The aim is to find the strain along [1-100] under uniaxial stress at which the mean nearest-neighbour distance of Ba2TlPCl2 (P-6m2) reaches 3.189 Å, within 0.001 Å. Calculations with r2SCAN in VASP are used to answer this. Runs can be carried out at -2.25, -1.5, -0.75 and 0 %, and at no other settings.

At 0 %, the initial calculation yields 3.214 Å. It is known that stretching a crystal usually moves its atoms apart. With the current value too high, the search therefore continues at -0.75 %, where the result is 3.205 Å.

From a straight line through the latest two points, the target is expected at about -2.08 %. The next run therefore uses -2.25 %, the closest available setting, and yields 3.189 Å. The result is close enough to the target value of 3.189 Å, so the search ends after three runs.